At which pressure does the basal-plane product of resistivity and mean free path of In3Ni2 (P-3m1) come to 12.56 ×10⁻¹⁶ Ω m², within 0.04 ×10⁻¹⁶ Ω m²? I tried to answer this with PBEsol calculations in VASP. The settings available to me were limited to 0, 3, 6 and 9 GPa.

I began with 3 GPa, which gives 12.28 ×10⁻¹⁶ Ω m². The result is too low, and I do not yet know which way to turn. At 0 GPa, I get 12.55 ×10⁻¹⁶ Ω m². That result lies within the tolerance, so two runs were all it took.